# A screen of crystals that contain bismuth by band gap

The candidates are 10 crystals that contain bismuth, and the target is a band gap of 2.88 eV, within 0.07 eV. Calculations with r2SCAN in the unnamed plane-wave code treat them one at a time. Earlier calculations give the mean nearest-neighbour distance of each candidate, listed in the table below.

```
candidate,structure,mean nearest-neighbour distance (Å)
V4Fe4Bi3As,P-43m,2.47
Th2BiN2,I4/mmm,2.62
NbBiO4,Cmmm,2.04
LaBiTe2O,P4/nmm,2.74
Cs2AuBiI6,P4/mmm,3.22
Y4BiSb3,Pm-3m,3.12
K3Li3Bi2,P-6m2,3.23
VFeBi,half-Heusler,2.55
BiVO4,I4_1/amd,1.83
ZnAlCuBi2,Pmmm,2.74
```

The choice is guided by earlier results for crystals that contain bismuth: in these, a larger mean nearest-neighbour distance mostly comes with a smaller band gap. For VFeBi, the first candidate, the result is 0.64 eV. The value is too low, which points to a smaller mean nearest-neighbour distance. The next candidate, BiVO4 at 1.83 Å, gives 2.87 eV. This crystal meets the target of 2.88 eV, so the search ends after two runs.